## Screening of crystals of space group P-3m1 for a target Young's modulus

To identify a crystal with a Young's modulus of 136 GPa (tolerance 10 GPa) among 12 crystals of space group P-3m1, PET-OMat-S calculations were run in UPET for one candidate at a time.

For each candidate, the mean nearest-neighbour distance was already available from earlier calculations and is listed here.

```
candidate   mean nearest-neighbour distance (Å)
Co2IrSi6                                 2.3210
Nb4BP2N                                  2.3391
BaSrPt2AsP                               2.7587
CrAgTe2                                  2.8422
TaMoC2                                   2.2328
Sr2MgS3                                  2.8597
NiCu2Ag                                  2.5401
TiAl2Pd3                                 2.6843
ZrTa2N3                                  2.2179
Ti5TaSi2C4                               2.2218
HgSn2Se3                                 2.8585
Ti3MoGe2                                 2.6209
```

Candidates were selected using the trend found earlier for crystals of space group P-3m1: a larger mean nearest-neighbour distance mostly came with a lower Young's modulus.

The first candidate was TiAl2Pd3, for which the Young's modulus came out as 92 GPa.

The result was too low, so a crystal with a smaller mean nearest-neighbour distance was chosen next: Ti3MoGe2, with a mean nearest-neighbour distance of 2.6209 Å. It gave 143 GPa.

This matched the target of 136 GPa within the tolerance, so this crystal was the one being looked for.